Search among crystals that contain lutetium for a set volume per atom

Among 14 crystals that contain lutetium, one with a volume per atom of 13.41 Å³ (tolerance 0.60 Å³) is sought. The volume per atom is calculated candidate by candidate using PET-MAD-S 1.6 in UPET. The mean atomic mass of each candidate is already known and is listed below.

| candidate | structure | mean atomic mass (u) |
|---|---|---|
| LuBO3 | R-3c | 46.76 |
| Lu3AlC | Pm-3m | 112.78 |
| Lu2Ti2O7 | Fd-3m | 50.70 |
| NaLuRhSb | F-43m | 105.66 |
| LuMg | WC type | 99.64 |
| NaLuS2 | R-3m | 65.52 |
| LiLu4CuAg2S8 | Cm | 77.66 |
| LuAg | CsCl type | 141.42 |
| Lu2Mg | R32 | 124.75 |
| LuZnCuAs2 | P3m1 | 90.75 |
| LuYAl2O6 | R32 | 41.38 |
| LuCuSeS | I4_1md | 87.39 |
| LuWAs3 | R-3c | 116.72 |
| LaLuAl2O6 | R32 | 46.38 |

Earlier results for crystals that contain lutetium show that those with a higher mean atomic mass mostly have a larger volume per atom, which guides the choice of candidate.

1. The first calculation, for NaLuS2, gives a volume per atom of 21.53 Å³.
2. This is too high, so a crystal with a lower mean atomic mass is tried next: LaLuAl2O6, whose mean atomic mass is 46.38 u. It gives 10.41 Å³.
3. A straight line through the last two results puts the target at a mean atomic mass of about 51.54 u. Of the candidates left, Lu2Ti2O7 comes nearest (50.70 u), and it gives 11.34 Å³.

The search ended without a match. Going by the results so far and the rule that guided the search, the wanted crystal should have a mean atomic mass between 50.70 u and 65.52 u, but none of the untried candidates falls within that range. The closest result was that of Lu2Ti2O7, at 11.34 Å³.